## Step by step: reaching a chosen strain normal to the plane in Zn3Pt3Sn2 (Pmm2) by changing the biaxial strain in the (010) plane

Using PBEsol in GPAW, we calculate the strain normal to the plane of Zn3Pt3Sn2 (Pmm2) at several settings of the biaxial strain in the (010) plane, looking for the one that gives -1.13 % within 0.30 %. Runs are available at -2, -1, +1 and +2 % and at no other settings.

Our starting point is +2 %, which gives -2.27 %.

It helps to recall that a crystal that is stretched in a plane usually gets thinner across it. With the value too low, this points us toward +1 %, which gives -1.12 %.

With -1.12 % at +1 %, the target is met, and the search is done after two runs.

If we interpolate between our runs, the setting that gives exactly -1.13 % is about +1.01 %.